### Target longitudinal speed of sound across crystals of space group Cmc2_1 that contain nitrogen

One at a time, 15 crystals of space group Cmc2_1 that contain nitrogen are calculated with MACE-MPA-0 in MACE 0.3.16 until one reaches a longitudinal speed of sound of 7.62 km/s, within 0.20 km/s. Each candidate's mean atomic mass is known in advance and listed below.

| candidate | mean atomic mass (u) |
|---|---|
| Si2N2O | 20.04 |
| Ta2NbN5 | 65.61 |
| Al3AsN2 | 30.65 |
| TaNb2N5 | 54.60 |
| Ge2N2O | 37.85 |
| Ti2N2O | 27.95 |
| Ge3N2O3 | 36.74 |
| WMo2N3 | 69.63 |
| Al3PN2 | 23.32 |
| AlIn2N3 | 49.77 |
| VMo2N3 | 47.48 |
| ScIn2N3 | 52.77 |
| ZrMo2N3 | 54.19 |
| Si3N2O3 | 20.03 |
| AlGa2N3 | 34.74 |

Earlier results for crystals of space group Cmc2_1 that contain nitrogen show that a higher mean atomic mass mostly goes with a lower longitudinal speed of sound. This guides the choice.

The first run, on Ge3N2O3, yields 6.61 km/s. Since the result lies below the target, Al3PN2 comes next, with a lower mean atomic mass of 23.32 u. Its value is 8.84 km/s. By a linear estimate from the last two results, the target lies near a mean atomic mass of 30.66 u. The closest candidate left is Al3AsN2 (30.65 u), which yields 7.75 km/s. This is the crystal the search was looking for.